The aim is to find the pressure that brings the mean nearest-neighbour distance of K2Se (antifluorite) to 3.1829 Å, within a tolerance of 0.0080 Å. The calculations are carried out with PBEsol in Quantum ESPRESSO 7.5. Calculations could be carried out only at the following settings: 0, 1, 2 and 4 GPa.

The initial run at 0 GPa returned 3.2843 Å.

Since the value so far is too high and pressure usually brings the atoms closer together, the search continued with 2 GPa. This run gave 3.1861 Å. The target is thus met within the tolerance, and the search concludes.